Adjustment of strain along [0001] under uniaxial stress to meet a volume per atom specification for GeTe (R3m)

To find the strain along [0001] under uniaxial stress that brings the volume per atom of GeTe (R3m) to 28.033 Å³ (within 0.030 Å³), a series of PET-MAD-S 1.6 calculations was run in UPET. Runs are available only at -1.2, 0, +1.2 and +2.4 %.

The first run, at 0 %, gives 27.823 Å³.

So far the value is too low, and stretching a crystal usually gives it more volume. On that basis +1.2 % is next. Outcome: 28.051 Å³.

This lies within tolerance of the target of 28.033 Å³, and the search ends after two runs.